We look for a crystal among 12 crystals of space group I4_1/amd whose refractive index is 2.2, to within 0.1. Each candidate is calculated in turn with PBEsol, using VASP.

The table below gives the minimum direct gap of the candidates, as obtained in earlier calculations.

| candidate | minimum direct gap (eV) |
|---|---|
| HfTiO4 | 3.576 |
| LiYO2 | 4.355 |
| SiGeO4 | 2.141 |
| HfZnN2 | 1.689 |
| ScAgO2 | 1.947 |
| MgWO4 | 4.364 |
| SiO2 | 6.743 |
| BiVO4 | 2.503 |
| SrCrO4 | 2.383 |
| HfSnO4 | 2.488 |
| HfSiS4 | 1.812 |
| NaAlS2 | 2.460 |

Earlier results for crystals of space group I4_1/amd show that those with a larger minimum direct gap mostly have a lower refractive index. This guides the choice of the next candidate.

1. The first candidate is HfZnN2, and its refractive index comes out as 3.1.
2. To bring the value down, we go to a larger minimum direct gap. The candidate MgWO4, at 4.364 eV, gives 1.9.
3. From a linear estimate through the last two results, the target lies near a minimum direct gap of 3.695 eV. The closest remaining candidate is HfTiO4, at 3.576 eV, which gives 2.2.

This crystal is the one sought, and the search ends with three runs in total.